The question here is at which pressure the density of Ti3SbO2 (P-3m1) reaches 6.72 g/cm³, within 0.02 g/cm³. We answer it with r2SCAN calculations in the unnamed plane-wave code. The list of possible settings is short: 0, 3, 6, 9 and 12 GPa. Nothing outside that list can be run.

Starting at 0 GPa, we get 6.40 g/cm³. Here the physics tells us where to go: pressure raises the density. Our value is too low, so we step to 6 GPa and get 6.62 g/cm³. A straight line through the last two runs reaches the target at about 8.7 GPa. The nearest setting we can use is 9 GPa, and it gives 6.72 g/cm³. That is within the tolerance, and the search stops after three runs.